Which biaxial strain in the (001) plane gives Al2InN3 (I-4m2) the wanted volume per atom

Using UPET with PET-OMat-S, runs for Al2InN3 (I-4m2) at different values of biaxial strain in the (001) plane are made until the volume per atom comes within 0.03 Å³ of 11.91 Å³. We can run at -4.5, -3, -1.5 and 0 %, with nothing in between.

First run at 0 %: 12.26 Å³. Result too high at this point. It is known that stretching a crystal usually gives it more volume. Following that, -1.5 % was tried and gave 12.09 Å³.

A straight line through the last two runs reaches the target near -3.1 %. The nearest available setting is -3 %, which gives 11.91 Å³. This meets the tolerance. Search finished.